Which of these 13 films with (001) faces that contain silver has a surface energy of 0.91 J/m², to within 0.03 J/m²? We find out by calculating candidates one after another with r2SCAN in the unnamed plane-wave code. For each candidate, the mean nearest-neighbour distance from earlier calculations is listed below.

```json
[
  {"candidate": "Ag2SeO4(001)", "crystal structure": "Fddd", "film": "12.5 Å", "mean nearest-neighbour distance (Å)": 1.86},
  {"candidate": "Ag(001)", "crystal structure": "fcc", "film": "12.2 Å", "mean nearest-neighbour distance (Å)": 2.88},
  {"candidate": "Al5Ag(001)", "crystal structure": "P2/m", "film": "20.8 Å", "mean nearest-neighbour distance (Å)": 2.81},
  {"candidate": "Al3Ag(001)", "crystal structure": "P2/c", "film": "12.1 Å", "mean nearest-neighbour distance (Å)": 2.80},
  {"candidate": "AgCl(001)", "crystal structure": "rock salt", "film": "11.1 Å", "mean nearest-neighbour distance (Å)": 2.74},
  {"candidate": "AgIO4(001)", "crystal structure": "I4_1/a", "film": "11.7 Å", "mean nearest-neighbour distance (Å)": 1.90},
  {"candidate": "KAgSiO3(001)", "crystal structure": "C2/c", "film": "10.0 Å", "mean nearest-neighbour distance (Å)": 1.86},
  {"candidate": "CuAgSn(001)", "crystal structure": "I4/mmm", "film": "6.4 Å", "mean nearest-neighbour distance (Å)": 2.68},
  {"candidate": "Cu2AgSn(001)", "crystal structure": "Cmcm", "film": "8.8 Å", "mean nearest-neighbour distance (Å)": 2.68},
  {"candidate": "LiAgF4(001)", "crystal structure": "P2_1/c", "film": "4.0 Å", "mean nearest-neighbour distance (Å)": 1.87},
  {"candidate": "AlAg8(001)", "crystal structure": "I4/mmm", "film": "6.1 Å", "mean nearest-neighbour distance (Å)": 2.82},
  {"candidate": "Zr2Ag(001)", "crystal structure": "I4/mmm", "film": "17.9 Å", "mean nearest-neighbour distance (Å)": 3.00},
  {"candidate": "Ag2SO3(001)", "crystal structure": "P2_1/c", "film": "14.1 Å", "mean nearest-neighbour distance (Å)": 1.77}
]
```

Earlier results for films with (001) faces that contain silver show that a larger mean nearest-neighbour distance mostly goes with a higher surface energy. We use that to guide the choice.

1. Our first run is on AlAg8(001), which gives 1.03 J/m².
2. Since the value is too high, we try AgCl(001), which has a smaller mean nearest-neighbour distance of 2.74 Å. Result: 0.23 J/m².
3. From the last two runs, a linear estimate suggests a mean nearest-neighbour distance near 2.81 Å. Al5Ag(001) is closest among the rest at 2.81 Å, and it comes out at 0.90 J/m².

This crystal fits the requirement, which wraps up the search after three runs.